Search among crystals that contain indium for a crystal with a set minimum direct gap

Among 12 crystals that contain indium, a crystal with a minimum direct gap of 2.5 eV, within 0.1 eV, is sought. Candidates are calculated one after the other with HSE03 in the unnamed plane-wave code. The structures used here had been relaxed beforehand with PBEsol.

The mean atomic mass of each candidate is already known and is listed below.

```
candidate   structure  mean atomic mass (u)
Sc2InBN4         R-3m                  33.9
Sc2InF9          Cmmm                  31.3
YGa2InN4        I-4m2                  49.9
Ga2InAsP2        Imm2                  65.2
InN          wurtzite                  64.4
InSbAsN           R3m                  81.4
Ba2NbInO6      P4/mmm                  57.8
ScIn2Cu3O6       C2/m                  46.8
Y2ScInN4          R3m                  49.2
AlIn2As3         Imm2                  80.2
Y3InN4         I4/mmm                  54.7
AlInP2         Pmc2_1                  50.9
```

Among crystals that contain indium, a higher mean atomic mass has mostly been found together with a smaller minimum direct gap in earlier results. The choice of the next candidate is guided by this. A first calculation was made for AlIn2As3, giving 1.0 eV. The value is too low. The search moves to a lower mean atomic mass. For Ga2InAsP2, with 65.2 u, the result is 1.4 eV. Since the result was too low, Ba2NbInO6 was chosen next for its lower mean atomic mass of 57.8 u. A value of 2.5 eV was obtained. This crystal is therefore taken to be the one sought, and the search is concluded after three runs.